**Finding the biaxial strain in its plane that gives RhO2 (single layer) its target film height**

At which biaxial strain in its plane does the film height of RhO2 (single layer) hit 1.916 Å, within 0.007 Å? We find out by running PBE calculations in CP2K. The settings available for runs are -2, -1, 0, +1 and +2 %, and only those.

First up is -1 %, giving 1.901 Å.

Too low so far. One run is not enough to know which way to go, so a second one at 0 % follows, giving 1.869 Å.

That was the wrong direction, so the following run is at -2 % instead. It gives 1.938 Å.

Neither -2 % nor -1 % gets within the tolerance, although the target of 1.916 Å lies between their results. The closer of the two is -1 % (1.901 Å). Drawing a straight line between them, the target would be reached at roughly -1.4 %.

All of the runs mentioned so far are summarised below, in the sequence in which they were made.

| strain (%) | height (Å) |
|---|---|
| -1 | 1.901 |
| 0 | 1.869 |
| -2 | 1.938 |